# On the choice of biaxial strain in its plane that gives GeSb2Te3Se (single layer) a desired minimum optical phonon frequency

This section follows a search for the biaxial strain in its plane that gives GeSb2Te3Se (single layer) a minimum optical phonon frequency of 28 cm⁻¹, within 1 cm⁻¹, the minimum optical phonon frequency being calculated with PBEsol in VASP 6.6.1. Runs are possible at no settings other than 0, +1, +2 and +4 %, so the question can be answered only to within the spacing of this set.

The search opens with a run at 0 %, which gives 40 cm⁻¹. The search began at an end of the available settings, where the result proved too high. With every remaining option on the opposite side, the natural next step was +1 %, and it produced 39 cm⁻¹. Since the last step moved towards the target without reaching it, the setting is carried on to +2 %, which yields 37 cm⁻¹. Moving on in the same direction, as the last step did not go far enough, we reach +4 %, where the calculation gives 28 cm⁻¹. This meets the target 28 cm⁻¹ within the tolerance, which concludes the search after four runs.